Task: find the pressure that gave YScInN3 (C2/m) a density of 6.361 g/cm³, to within 0.020 g/cm³. The calculations were done with r2SCAN in VASP. The available settings were 0, 4, 8, 12 and 16 GPa, and no calculations were made between or beyond them.

The search started with a run at 0 GPa, which gave 6.187 g/cm³. The result so far was too low. Since pressure raises the density, the next run used 4 GPa, which gave 6.318 g/cm³. The direction was right, though the step was too small. A run at 8 GPa, further along, gave 6.440 g/cm³. The runs for 4 GPa and 8 GPa, neighbours among the available settings, lay on either side of 6.361 g/cm³. Both were outside the tolerance, so no setting was found. The nearer result was 6.318 g/cm³ for 4 GPa. Along a straight line between the two results, the target would have been reached at about 5.4 GPa.

The runs, in the order in which they were made, were as follows.

| pressure (GPa) | density (g/cm³) |
|---|---|
| 0 | 6.187 |
| 4 | 6.318 |
| 8 | 6.440 |